This search asks which of 14 crystals of two elements has a longitudinal speed of sound of 6.86 km/s to within 0.20 km/s. Candidates are calculated one by one with LAK, using VASP. From earlier calculations, the candidates have the following mean nearest-neighbour distances.

| candidate | structure | mean nearest-neighbour distance (Å) |
|---|---|---|
| ScN | rock salt | 2.2651 |
| MgO | rock salt | 2.1016 |
| NiO | rock salt | 2.1196 |
| SnC | zinc blende | 2.2084 |
| HfC | rock salt | 2.3312 |
| FeSi | CsCl type | 2.3768 |
| AlNi | CsCl type | 2.5052 |
| GaN | rock salt | 2.1257 |
| GaP | wurtzite | 2.3895 |
| SiSn | zinc blende | 2.6415 |
| TiC | rock salt | 2.1815 |
| ZnO | rock salt | 2.1624 |
| NaCl | rock salt | 2.8013 |
| LaP | rock salt | 3.0635 |

Earlier work on crystals of two elements shows that their longitudinal speeds of sound mostly fall as their mean nearest-neighbour distances grow, so the mean nearest-neighbour distance of a candidate is a fair guide to its longitudinal speed of sound. We start with NiO, which gives 7.62 km/s. Since the value is too high, we move to SnC, which has a larger mean nearest-neighbour distance (2.2084 Å). The result is 6.29 km/s. A linear estimate from the last two results places the target near a mean nearest-neighbour distance of 2.1703 Å. The closest remaining candidate is ZnO, with 2.1624 Å. It gives 6.59 km/s. Since the value is too low, we move to GaN, which has a smaller mean nearest-neighbour distance (2.1257 Å). The result is 6.83 km/s. So this is the crystal that matches the target of 6.86 km/s, and the search ends.